We look for the pressure that gives YScO3 (P6_3/mmc) a mean nearest-neighbour distance of 2.1378 Å, within 0.0020 Å. Each run is a PET-OMat-S+D3(BJ) calculation in UPET 0.3.1. Runs were possible at a fixed set of settings only. These were 0, 3, 6 and 9 GPa.

At 0 GPa, the calculation gives 2.1790 Å. It is known that pressure usually brings the atoms closer together. With the value too high, the search turns to 6 GPa. The result there is 2.1502 Å. A straight line through the last two runs hits the target at about 8.6 GPa. The nearest available setting is 9 GPa. It gives 2.1378 Å. This is close enough to the target of 2.1378 Å. The search stops after three runs.